Using PBE in SIESTA 5.4.2, the ionisation energy is calculated for candidates from a set of 10 films with (11-20) faces, one after another, until one reaches 2.448 eV within 0.100 eV. The atomic positions and cell shapes were optimized in advance with another method, r2SCAN. Earlier calculations give the band gap of each candidate, as listed in the following table.

| candidate | crystal structure | film | band gap (eV) |
|---|---|---|---|
| AlInP2(11-20) | R3m | 4.0 Å | 2.154 |
| Ba2PCl(11-20) | R-3m | 9.2 Å | 1.514 |
| K2PtC2(11-20) | P-3m1 | 10.4 Å | 0.749 |
| AlGa2Sb2As(11-20) | P3m1 | 4.2 Å | 1.495 |
| Rb2PdC2(11-20) | P-3m1 | 8.0 Å | 1.050 |
| Si3Sn(11-20) | P3m1 | 10.0 Å, H-capped | 1.168 |
| NaLuS2(11-20) | R-3m | 7.7 Å | 2.510 |
| CsGeCl3(11-20) | R3m | 11.6 Å | 2.760 |
| Zn5Te4Se(11-20) | R3m | 8.5 Å | 2.029 |
| LaY3O6(11-20) | P3m1 | 7.4 Å | 3.211 |

Earlier results for films with (11-20) faces show that those with a larger band gap mostly have a higher ionisation energy. This guides the choice of candidates. The search begins with Zn5Te4Se(11-20), and the calculation gives 5.316 eV. The value exceeds the target. The next choice is Rb2PdC2(11-20), which has a smaller band gap of 1.050 eV, and the calculation gives 2.349 eV. This is close enough to the target of 2.448 eV, and the search among the crystals ends here.